We want the biaxial strain in the (001) plane at which the density of TiTa2Al9 (Fmmm) comes to 5.651 g/cm³, give or take 0.007 g/cm³. Calculations with PBEsol in the unnamed plane-wave code should tell us. Keep in mind that the calculations can only be done at 0, +0.5, +1 and +1.5 %.

At 0 %, the first result is 5.796 g/cm³. So far the result is too high. We know that stretching a crystal usually lowers its density, so that points to +1 % as the next setting. It gives 5.697 g/cm³. From the last two runs, a linear estimate lands at about +1.46 %. The closest setting we can use is +1.5 %. Result: 5.647 g/cm³. That result is within the tolerance, which wraps up the search after three runs.